Search over pressure for the lattice parameter c of Ga3InSe2S2 (P3m1)

Looking for the pressure that gives Ga3InSe2S2 (P3m1) a lattice parameter c of 15.607 Å (within 0.040 Å). Using SevenNet-0+D3(BJ) in SevenNet. We can compute at 0, 1.5, 3 and 4.5 GPa and at no other settings.

Initial setting 3 GPa. Got 15.372 Å. 0 GPa is next, because pressure usually shortens the lattice parameters and the value so far is too low. It gives 15.991 Å. By a straight line through the last two points, the target lies at about 1.9 GPa. The run at 1.5 GPa, the closest setting available, gives 15.630 Å. That is within the tolerance. We stop here.